### Screening of crystals that contain antimony for a set transverse speed of sound

Here, 13 crystals that contain antimony are candidates, and the task is to find one whose transverse speed of sound is 2.464 km/s, within 0.070 km/s. Transverse speed of sound is calculated for each in turn with SevenNet-l3i5 in SevenNet. From earlier calculations, the volume per atom is known for every candidate:

| candidate | structure | volume per atom (Å³) |
|---|---|---|
| AlGa4InSb6 | P3m1 | 31.1 |
| Al3SbAs2 | C222 | 26.1 |
| AlGa5SbN5 | Cm | 14.8 |
| Al3InSb3As | R3m | 30.1 |
| AlGa2InSb3As | Cm | 29.8 |
| GeSb2Te2Se2 | R-3m | 27.9 |
| Na2TaSbO6 | R-3 | 12.0 |
| Al2SbAs | P-4m2 | 27.2 |
| Sb2AsPO10 | C2 | 13.5 |
| Al4Sb2AsP | R3m | 26.0 |
| GaHgSbS | R3m | 28.6 |
| Al4GaSb3P2 | R3m | 25.9 |
| K2NaSbS4 | I-42m | 28.2 |

Guiding the choice here is a trend from earlier results for crystals that contain antimony, in which a larger volume per atom mostly comes with a lower transverse speed of sound.

For the first candidate, Al4Sb2AsP, the result is 2.649 km/s. GeSb2Te2Se2 follows, as its volume per atom of 27.9 Å³ is larger and the last result was too high. The result is 1.407 km/s. The last two results, joined by a straight line, suggest a volume per atom near 26.3 Å³. Next is Al3SbAs2 (26.1 Å³), the closest remaining, with 2.657 km/s. Too high. Next comes Al2SbAs, whose volume per atom is larger at 27.2 Å³, and it gives 2.439 km/s. Here the result falls within the tolerance, identifying this crystal as the one looked for.